The question was at which biaxial strain in the (001) plane the mean nearest-neighbour distance of WSi2 (I4/mmm) reached 2.5943 Å, within 0.0010 Å. It was answered with PBE calculations in SIESTA. Runs were available for -2.4, -1.6, -0.8 and 0 %, and only for these.

At 0 %, the starting point, the result was 2.6207 Å. It is known that stretching a crystal usually moves its atoms apart. With the value too high, -0.8 % was chosen next and gave 2.6198 Å. The direction was right but the target was not yet reached, so a run at -2.4 % followed, giving 2.5938 Å. This lay close enough to 2.5943 Å, and the search was ended after three runs. Interpolation between the runs put exactly 2.5943 Å at about -2.369 %.

All runs are collected in the table below, in the sequence in which they were performed.

| strain (%) | mean nearest-neighbour distance (Å) |
|---|---|
| 0 | 2.6207 |
| -0.8 | 2.6198 |
| -2.4 | 2.5938 |